**Setting the ionisation energy of HfSeS (single layer) through the biaxial strain in its plane**

Search over biaxial strain in its plane for HfSeS (single layer), target ionisation energy 6.003 eV within 0.010 eV, using PBEsol in GPAW 26.7.0. All structures had been relaxed with r2SCAN before these calculations. Settings other than 0, +0.8, +1.6 and +2.4 % cannot be run.

Run 1, at 0 %, gives 5.823 eV.
Value too low at the extreme setting of the first run. That leaves settings on one side only. Next: +1.6 %, giving 5.968 eV.
Still short of the target. Continuing to +2.4 % gives 6.034 eV.
+1.6 % and +2.4 % are neighbouring settings, and the target of 6.003 eV falls between their results, yet neither result is within tolerance. The search ends without a match. The closest result is 6.034 eV, for +2.4 %. Linear interpolation puts the target at about +2.02 %.